**Setting the mean nearest-neighbour distance of W2Si3C5 (I-4m2) by varying the biaxial strain in the (001) plane**

Sought: the biaxial strain in the (001) plane that brings the mean nearest-neighbour distance of W2Si3C5 (I-4m2) to 1.9104 Å, within 0.0010 Å. Each run uses r2SCAN in VASP. Runs are restricted to -3, -2, -1 and 0 %, and the search is confined to these settings.

Starting at 0 %, the result is 1.9246 Å.
It is known that stretching a crystal usually moves its atoms apart. Because the current value is too high, the next run used -1 % and obtained 1.9174 Å.
A linear estimate puts the target at roughly -2.0 %, so the next run is at -2 %, the closest setting. It gives 1.9106 Å.
That result is within the tolerance, and the search stops after three runs.